At what strain along [010] under uniaxial stress does the minimum direct gap of MgSiO3 (Cmcm) reach 5.950 eV, within 0.010 eV? Calculations with SCAN+rVV10 in VASP 6.6.1 were used to find out. Calculations are available only at the following settings: -1, 0, +1 and +2 %.

At 0 %, the starting point, the result is 6.043 eV. That is too high, and one run alone does not show which way to move, so a second run was made at +2 %. It gives 5.841 eV. A straight line through the last two runs reaches the target at about +0.9 %. The nearest available setting is +1 %, which gives 5.952 eV. This is within the tolerance of the target, so the search stops here after three runs.